This section describes a search among 10 point defects in crystals that contain tantalum for one whose defect formation energy equals 5.52 eV, within 0.20 eV. Each candidate is calculated individually with r2SCAN in VASP 6.6.1. The outward shift of the neighbours of each candidate is known from earlier calculations and is listed below.

```
candidate  crystal structure                                                      defect  mean outward shift of neighbours (Å)
MgTaNbO6              P4_2nm                         Ta-on-Nb antisite, cell of 36 atoms                                   0.0
TiTaNbC3                I4mm                                Ta vacancy, cell of 29 atoms                                   0.1
TaCu3Se4               P-43m                                Cu vacancy, cell of 31 atoms                                   0.0
Ta2Nb2CN3               P3m1                  Ta vacancy (next to 6 N), cell of 31 atoms                                   0.1
HfTa3C4                Pm-3m                         Hf-on-Ta antisite, cell of 32 atoms                                   0.0
Li3TaO4                I-43m                                Li vacancy, cell of 31 atoms                                   0.1
Hf2Ta3C5                R-3m                  Ta vacancy (site 2 of 2), cell of 29 atoms                                   0.1
TaWMo2Si8               Pmmm  Si vacancy (next to 4 Mo, 5 Si and 1 Ta), cell of 23 atoms                                   0.0
Ta6C2N                  P312                   C vacancy (site 2 of 2), cell of 26 atoms                                   0.0
K2TaNbO6                Amm2                   O vacancy (site 4 of 5), cell of 29 atoms                                   0.2
```

Earlier results for point defects in crystals that contain tantalum show that those with a larger outward shift of the neighbours mostly have a higher defect formation energy. This relation is used to guide the choice of candidates. The first candidate is the C vacancy in Ta6C2N, whose defect formation energy comes out as 2.40 eV. Being below the target, this result points to a crystal with a larger outward shift of the neighbours. The Ta vacancy in TiTaNbC3, whose outward shift of the neighbours is 0.1 Å, gives 5.38 eV. The value agrees with the target of 5.52 eV within the tolerance, so this crystal is the one being looked for.